The question for this entry: at which share of Ge replaced by Zr does the density of Si3Ge3N8 (R-3m) reach 5.37 g/cm³, within 0.01 g/cm³? We answer it with PBEsol calculations in GPAW 26.7.0. The setup allows runs at 0, 33.3, 66.7 and 100 % and at nothing in between.

We start at 100 % and get 5.15 g/cm³.

With the first run at an end of the range and its value too low, there is just one side left to search. Next in line is 33.3 %, giving 5.24 g/cm³.

The last step went the right way but not far enough, so we go further, to 0 %. It gives 5.36 g/cm³.

This is close enough to the target of 5.37 g/cm³, and the search stops after three runs.